A target minimum direct gap among crystals of four elements

We search among 8 crystals of four elements for one with a minimum direct gap of 3.349 eV within 0.100 eV, computing one candidate at a time with r2SCAN+rVV10 in the unnamed code. We take the crystal structures as relaxed with PBEsol and do not relax them again.

We start from the mean atomic mass, which is known for all candidates:

| candidate | structure | mean atomic mass (u) |
|---|---|---|
| HfSiGe2O8 | Pm | 40 |
| Ge2SnTe2Se | P1 | 100 |
| MgZnSeS | R3m | 50 |
| AlInCu2O4 | P-3m1 | 42 |
| Sr3Zr2TiO9 | Cmmm | 42 |
| ZnHgPb2S4 | Cm | 101 |
| Zn5Cd5Te8S2 | Cm | 99 |
| MgTiGeO5 | Amm2 | 28 |

Among crystals of four elements, a higher mean atomic mass has mostly gone together with a smaller minimum direct gap in earlier results, and the search makes use of this. We begin with ZnHgPb2S4 and find 1.168 eV. This is too low, so we take a crystal with a lower mean atomic mass next: HfSiGe2O8, whose mean atomic mass is 40 u. It gives 2.495 eV. Too low. Next comes MgTiGeO5, with a lower mean atomic mass of 28 u. We obtain 3.401 eV. The result lies within the tolerance. We take this crystal as the answer and end the search.